The question here concerns BaLiAs (P-6m2): what biaxial strain in the (0001) plane brings its mean nearest-neighbour distance to 2.95 Å, give or take 0.01 Å? Calculations with PBE, carried out in GPAW 26.7.0, provide the answer. Runs can be made at -2.4, -1.2, 0, +1.2 and +2.4 %, but not at values in between or beyond these.

The first run, at -2.4 %, gives 2.86 Å. The result up to this point is too low. It is known that stretching a crystal usually moves its atoms apart, so the setting has to be shifted accordingly, and with 0 % the calculation gives 2.92 Å. The linear estimate based on the two most recent runs is about +1.2 %. Since +1.2 % is the nearest setting available, we calculate there and find 2.95 Å. With this result inside the tolerance, the search stops, having taken three runs in total.